For V2Mo2Se3S5 (P3m1), we seek the strain along [1-100] under uniaxial stress at which the density comes to 5.355 g/cm³ within 0.005 g/cm³, using PBE+D3(BJ) calculations in VASP. Calculations are available only at -1.6, -0.8, 0, +0.8 and +1.6 %, so the answer must be chosen from these settings.

In the first run, at +1.6 %, the value obtained is 5.305 g/cm³. Because stretching a crystal usually lowers its density, a value that is too low calls for a move to 0 %. That setting gives 5.358 g/cm³. With this result inside the tolerance, the search stops. By interpolation, a value of precisely 5.355 g/cm³ is expected near +0.091 %.